We need the biaxial strain in the (001) plane that brings the volume per atom of NaLiNi2O4 (C2/m) to 9.51 Å³, within 0.02 Å³. Runs are made with PBE in VASP 6.6.1. The run grid is fixed at -2, -1, 0, +1 and +2 %. Points between these settings cannot be run.

We begin at -1 % and get 9.41 Å³. The last result was too low. The next step follows because stretching a crystal usually gives it more volume. It is +1 %, which gives 9.61 Å³. The last two points, joined by a straight line, hit the target near 0.0 %. Next run: 0 %. Result: 9.51 Å³. This is within the tolerance. The search ends after three runs.

Run log, in chronological order:

| strain (%) | volume per atom (Å³) |
|---|---|
| -1 | 9.41 |
| 1 | 9.61 |
| 0 | 9.51 |